The task was to find, among 13 crystals of space group P4/nmm, one whose volume per atom was 21.1 Å³ within 0.6 Å³. Candidates were calculated one at a time with LDA in VASP.

For guidance, the mean atomic mass was already available for every candidate, as listed.

```json
[
  {"candidate": "InBi", "mean atomic mass (u)": 161.9},
  {"candidate": "LiBe2Ge2", "mean atomic mass (u)": 34.0},
  {"candidate": "NaMgAs", "mean atomic mass (u)": 40.7},
  {"candidate": "LiAuSb", "mean atomic mass (u)": 108.6},
  {"candidate": "TiV2N", "mean atomic mass (u)": 40.9},
  {"candidate": "YClO", "mean atomic mass (u)": 46.8},
  {"candidate": "ScFeAsO", "mean atomic mass (u)": 47.9},
  {"candidate": "LuFeAsO", "mean atomic mass (u)": 80.4},
  {"candidate": "TaVGe", "mean atomic mass (u)": 101.5},
  {"candidate": "InSb", "mean atomic mass (u)": 118.3},
  {"candidate": "Cr2As", "mean atomic mass (u)": 59.6},
  {"candidate": "Sb2Se2O", "mean atomic mass (u)": 83.5},
  {"candidate": "TiVN", "mean atomic mass (u)": 37.6}
]
```

Among crystals of space group P4/nmm, earlier results had shown that the volume per atom was mostly larger where the mean atomic mass was higher. We used this to pick candidates.

The volume per atom of LuFeAsO, the first candidate, was 13.8 Å³. Too low: the next choice was InSb, whose mean atomic mass was higher at 118.3 u. The result was 27.0 Å³. From a straight line through the two latest results, the target lay near a mean atomic mass of 101.4 u. We took TaVGe, at 101.5 u, and obtained 14.7 Å³. A linear estimate from the last two results gave a mean atomic mass of about 110.2 u. The closest remaining candidate was LiAuSb (108.6 u), which gave 21.1 Å³. This was the crystal being looked for, and the search ended there.